### Controlling the lattice parameter a of MnCdO2 (R-3m) with the pressure

For MnCdO2 (R-3m), we look for the pressure that brings the lattice parameter a to 3.169 Å, allowing a tolerance of 0.005 Å. Each run is a PBE calculation in GPAW 26.7.0. Calculations can be run only at the settings 0, 5, 10 and 15 GPa.

At 5 GPa, the first calculation yields 3.229 Å. We know that pressure usually shortens the lattice parameters. With the current value too high, this points to 15 GPa as the next setting, and the run there gives 3.172 Å. That lies close enough to the target of 3.169 Å, and the search is complete after two runs.